### Search among crystals that contain lead for a prescribed formation energy

Target: a formation energy of -2.96 eV/atom within 0.08 eV/atom, among 9 crystals that contain lead. Each candidate was calculated individually with MACE-MPA-0 using MACE. The mean nearest-neighbour distance of each candidate, taken from earlier calculations, is listed below.

<table>
<tr><th>candidate</th><th>structure</th><th>mean nearest-neighbour distance (Å)</th></tr>
<tr><td>CoPb</td><td>P6/mmm</td><td>2.7157</td></tr>
<tr><td>HfPbO4</td><td>P-4m2</td><td>2.1120</td></tr>
<tr><td>BaZr2PbO6</td><td>I4mm</td><td>2.2151</td></tr>
<tr><td>HgPb4Te5</td><td>C2/m</td><td>3.1767</td></tr>
<tr><td>SiPbO4</td><td>I4_1md</td><td>1.8261</td></tr>
<tr><td>Cd5PbTe5Se</td><td>P3m1</td><td>2.8610</td></tr>
<tr><td>CaRu2PbO6</td><td>I-42m</td><td>2.1052</td></tr>
<tr><td>CsRbPb2Br6</td><td>Pmn2_1</td><td>3.1433</td></tr>
<tr><td>ZrSn2Pb3O9</td><td>Pmm2</td><td>2.1542</td></tr>
</table>

For crystals that contain lead, earlier results indicate that the formation energy tends to be higher when the mean nearest-neighbour distance is larger. This was used to select the next candidate.

For CsRbPb2Br6, the first candidate, the calculated formation energy is -1.46 eV/atom. Too high. Moving to a smaller mean nearest-neighbour distance, the next candidate is BaZr2PbO6 (2.2151 Å), which yields -2.98 eV/atom. The result matches the target of -2.96 eV/atom within the tolerance, so this is the crystal sought.